### Matching a chosen density of states near the Fermi level within crystals of space group F-43m

The question is which of 11 crystals of space group F-43m has a density of states near the Fermi level of 0.426 states/eV per atom, to within 0.030 states/eV per atom. The density of states near the Fermi level is calculated for one candidate at a time with WC in SIESTA 5.4.2. From earlier work, the mean nearest-neighbour distance of each candidate is as follows.

| candidate | mean nearest-neighbour distance (Å) |
|---|---|
| Ni2AgSn | 2.66 |
| NiAg2Sn | 2.78 |
| AlCu2Mo | 2.58 |
| Li2AlAg | 2.71 |
| Li2InAg | 2.82 |
| Ni2AuSn | 2.67 |
| CoNi2Sn | 2.53 |
| Ni2CuSn | 2.56 |
| KLiWCl6 | 2.58 |
| Li2InPd | 2.75 |
| InCd2Pd | 2.89 |

The choice is steered by earlier results for crystals of space group F-43m, in which mean nearest-neighbour distance and density of states near the Fermi level mostly move in opposite directions, a larger mean nearest-neighbour distance going with a lower density of states near the Fermi level.

The calculation for Ni2CuSn, the first candidate, gives 0.550 states/eV per atom.

Above target, hence a candidate with a larger mean nearest-neighbour distance: AlCu2Mo, with 2.58 Å, giving 1.068 states/eV per atom.

AlCu2Mo went the wrong way, contrary to the rule of thumb. Clearly mean nearest-neighbour distance does not settle the matter on its own, and we carry on. Since that is too high, NiAg2Sn is run next for its larger mean nearest-neighbour distance (2.78 Å). It gives 0.442 states/eV per atom.

That is the one. Three runs in all.